Screening crystals that contain lanthanum for a target minimum direct gap

The question here is which of 11 crystals that contain lanthanum has a minimum direct gap of 2.3 eV, within 0.1 eV. The minimum direct gap is calculated one candidate at a time with PBEsol in VASP 6.6.1. Earlier calculations provide the formation energy for every candidate, as summarised below.

| candidate | structure | formation energy (eV/atom) |
|---|---|---|
| LaY5Al2O12 | Cm | −3.53 |
| NaLaSO | P4/nmm | −2.36 |
| CaLa2TiO6 | R-3 | −3.38 |
| LaTaO4 | P2_1 | −3.25 |
| Ba2LaAg5S6 | C2/m | −1.09 |
| LaSc2BiO6 | I-42m | −2.96 |
| NaLaHf2O6 | Amm2 | −3.36 |
| RbLaAu4O8 | I-4 | −1.08 |
| La2Br3Cl3 | Pm | −2.35 |
| NaLaSn2O6 | Imm2 | −2.22 |
| LaPO4 | I4_1/amd | −3.12 |

The choice of candidates is guided by earlier results for crystals that contain lanthanum, in which a higher formation energy mostly came with a smaller minimum direct gap.

We start with NaLaHf2O6, which gives 3.9 eV.

Since the value is too high, the next candidate is NaLaSn2O6, with a higher formation energy of −2.22 eV/atom. Its result is 2.2 eV.

It matches the target of 2.3 eV within the tolerance, and the search stops after two runs.